# Candidates for a given formation energy among crystals of space group C2/m

It is to be found which of 15 crystals of space group C2/m reaches a formation energy of -1.6739 eV/atom to within 0.1000 eV/atom. For this, r2SCAN+rVV10 calculations in the unnamed plane-wave code are run on one candidate at a time.

For each candidate, the mean nearest-neighbour distance has been determined in earlier calculations. These values are collected in the table below.

```
candidate   mean nearest-neighbour distance (Å)
NbPtSe2S2                                  2.47
Hf3SnSe2S6                                 2.57
Nb4Ag2O11                                  1.89
V2Cd2O7                                    1.80
GeSnBi4Te8                                 3.04
Sb4Te3S3                                   2.76
Ta8Nb2Si5                                  2.54
V2Mn2O7                                    1.79
Ta8Nb2Ge5                                  2.61
Ba2SiN2Cl2                                 2.36
MnRu5Sn6                                   2.67
Sc2O3                                      2.03
PtMoS4                                     2.41
PdGeS3                                     2.25
Zn2SeS                                     2.52
```

The selection is guided by a trend seen in earlier results for crystals of space group C2/m: where the mean nearest-neighbour distance is larger, the formation energy is mostly higher as well. A first calculation was made for GeSnBi4Te8, giving -0.2319 eV/atom. The last result lies above the target, which points to a crystal with a smaller mean nearest-neighbour distance. Ta8Nb2Ge5, at 2.61 Å, produces 0.0420 eV/atom. Contrary to the rule of thumb, Ta8Nb2Ge5 gave a value further from the target, which shows that the mean nearest-neighbour distance does not decide the matter alone. The search was then continued. Since the result was too high, Sc2O3 was chosen next for its smaller mean nearest-neighbour distance of 2.03 Å. A value of -3.8460 eV/atom was obtained. According to a straight line through the last two results, a mean nearest-neighbour distance of about 2.35 Å is needed. The nearest remaining candidate, Ba2SiN2Cl2 (2.36 Å), gave -1.6581 eV/atom. With this result, the crystal sought is identified, and the search is stopped.